Which of 11 crystals of space group Pm-3m that contain phosphorus has a density of 3.5 g/cm³, within 0.1 g/cm³? We calculate the density with PBEsol in VASP, one candidate at a time.

We already know the mean atomic mass of all candidates, as the following table shows.

```
candidate  mean atomic mass (u)
Y4AsP3                    65.43
La4Sb3P                  118.99
Y4PS3                     60.35
Sc4Sb3P                   72.01
Al4P3N                    26.86
Y4Sb3P                    93.98
Ca3BiP                    72.04
Sr3PN                     61.57
Al4AsP3                   34.47
CdNi3P                    63.89
Y3AlP4                    52.20
```

When choosing among crystals of space group Pm-3m that contain phosphorus, it helps that a higher mean atomic mass has mostly gone with a higher density in earlier results for such crystals. We let this guide the search.

The search opens with Sr3PN, whose calculated density is 4.1 g/cm³.

Too high. The next candidate should have a lower mean atomic mass, so we pick Y3AlP4, with 52.20 u, and get 4.1 g/cm³.

The value lies above the target, so we turn to Al4AsP3, whose mean atomic mass of 34.47 u is lower. It comes out at 3.5 g/cm³.

That makes this crystal the one we wanted, and the search is done.